We seek the biaxial strain in the (001) plane for which the maximum zone-centre phonon frequency without LO shift of SnO2 (rutile) equals 701 cm⁻¹ within 2 cm⁻¹. The calculations are done with PBEsol using Quantum ESPRESSO. Runs were possible only at the settings 0, +1, +2 and +3 %.

At 0 %, the calculation yields 734 cm⁻¹. Since the first setting lies at one end of the range, a result that is too high leaves only one side open. The search moves to +1 %. This run gives 718 cm⁻¹. The last two runs suggest, on a straight line, a setting of about +2.1 %. The closest available choice is +2 %, which gives 701 cm⁻¹. The result falls within the tolerance. In total, the search took three runs.